**Selection of crystals that contain titanium by maximum zone-centre phonon frequency without LO shift**

Which of 9 crystals that contain titanium has a maximum zone-centre phonon frequency without LO shift of 260.0 cm⁻¹, within a tolerance of 10.0 cm⁻¹? To answer this, the maximum zone-centre phonon frequency without LO shift is computed for each candidate in turn with LDA in the unnamed code.

The following table lists the candidates together with their mean atomic mass, which is already known.

<table>
<tr><th>candidate</th><th>structure</th><th>mean atomic mass (u)</th></tr>
<tr><td>Ti4VCrC4</td><td>C2/m</td><td>34.24</td></tr>
<tr><td>SrCaTiSnO6</td><td>Pmm2</td><td>39.03</td></tr>
<tr><td>TiWC2</td><td>R-3m</td><td>63.93</td></tr>
<tr><td>HfTiO4</td><td>F-43m</td><td>48.39</td></tr>
<tr><td>Ba2TiRuO6</td><td>P4/mmm</td><td>51.96</td></tr>
<tr><td>TiPd</td><td>Pmma</td><td>77.14</td></tr>
<tr><td>ZrTi3O8</td><td>Cmmm</td><td>30.23</td></tr>
<tr><td>Sr2TiNbO6</td><td>P4/mmm</td><td>41.20</td></tr>
<tr><td>BaTiO3</td><td>cubic perovskite</td><td>46.64</td></tr>
</table>

The choice of candidates rests on earlier findings for crystals that contain titanium, according to which their mean atomic masses and maximum zone-centre phonon frequencies without LO shift mostly vary in opposite directions.

For TiWC2, the first candidate, the maximum zone-centre phonon frequency without LO shift is found to be 733.8 cm⁻¹. As the result is too high, TiPd is chosen next, its mean atomic mass of 77.14 u being higher. It produces 254.4 cm⁻¹. This crystal is therefore the one sought, and the search concludes.